**Screening films that contain sulfur for a target electron affinity**

Which of 11 films that contain sulfur has an electron affinity of 4.004 eV, within 0.050 eV? The electron affinity is calculated with LDA in SIESTA, one candidate at a time. The structures used here come from an earlier relaxation with PBEsol.

For each candidate the band gap is already known from earlier calculations:

| candidate | crystal structure | film | band gap (eV) |
|---|---|---|---|
| Na3LiS4(11-20) | P-6m2 | 10.8 Å | 1.00 |
| InTlS2(11-20) | P6_3/mmc | 3.8 Å | 1.89 |
| Na2SO4(010) | Fddd | 4.9 Å | 4.61 |
| NaLiS2(010) | C2/m | 6.9 Å | 0.75 |
| LiNbS3(11-20) | R-3 | 6.1 Å | 0.85 |
| Mg2SeS(010) | Pmmn | 21.3 Å | 1.75 |
| Pb5Te2S3(11-20) | R-3m | 8.6 Å | 1.01 |
| BiS2(001) | C2/m | 22.0 Å | 0.94 |
| InAgSeS(11-20) | R3m | 7.7 Å | 1.08 |
| Zn3SeS2(11-20) | R3m | 5.8 Å | 2.84 |
| SnPbSeS(11-20) | R3m | 6.3 Å | 0.32 |

Among films that contain sulfur, a larger band gap mostly goes with a smaller electron affinity, according to earlier results. We use this to choose the next candidate. The search starts with Na2SO4(010), which gives 1.881 eV. The value falls short of the target, which points to a crystal with a smaller band gap. InTlS2(11-20) has 1.89 eV, and its calculation gives 3.960 eV. No further crystals need to be checked, since this one is within the tolerance of the target.